We look among 13 crystals that contain tantalum for a transverse speed of sound of 2.73 km/s, within 0.09 km/s. The transverse speed of sound is computed for a single candidate at a time, using PET-OMAD-S in UPET 0.3.1.

The mean atomic mass of every candidate is already known. The table lists it.

| candidate | structure | mean atomic mass (u) |
|---|---|---|
| Ta2NbMoC2 | P3m1 | 96 |
| TaNbN2 | Amm2 | 75 |
| Ta5Nb | P2/m | 166 |
| TaWMo2 | Heusler | 139 |
| TaNbN2 | Imm2 | 75 |
| Ta2Nb4C3 | P-3m1 | 86 |
| Ta2Nb2BC | P-3m1 | 95 |
| TaBiS2 | R-3m | 114 |
| Ta3VW2N6 | Pmm2 | 87 |
| TaSi3Ge2C2 | Cm | 54 |
| TaNbC2 | Cm | 74 |
| TaNbC2 | R-3m | 74 |
| Ta2SiGe | Immm | 116 |

For crystals that contain tantalum, earlier results point one way. When the mean atomic mass is higher, the transverse speed of sound is mostly lower. That helps decide which candidate to try. Ta3VW2N6 comes first. It gives 3.71 km/s. The result is above the target. We turn to a crystal with a higher mean atomic mass: Ta2SiGe, at 116 u. Its result is 2.29 km/s. A straight line through the last two results puts the target at a mean atomic mass of about 107 u. Of the crystals left, TaBiS2 comes closest, at 114 u. It gives 1.89 km/s. Against expectation, TaBiS2 moved the value away from the target. The mean atomic mass is only part of the story. We keep looking. To bring the value up, we need a lower mean atomic mass. Ta2Nb2BC has 95 u and gives 2.68 km/s. This is the crystal the search was looking for.